The pressure that gives ZrHfCu2 (Pmma) a chosen lattice parameter a

At what pressure does the lattice parameter a of ZrHfCu2 (Pmma) come to 4.174 Å, within a tolerance of 0.005 Å? Calculations with MACE-MPA-0 in MACE are used to find out. Calculations for this entry are available only at 0, 4, 8 and 16 GPa.

The first run, at 0 GPa, gives 4.211 Å. So far the result is too high. It is known that pressure usually shortens the lattice parameters, so 4 GPa is the natural next step, and it gives 4.175 Å. This result lies within the tolerance, and the search ends.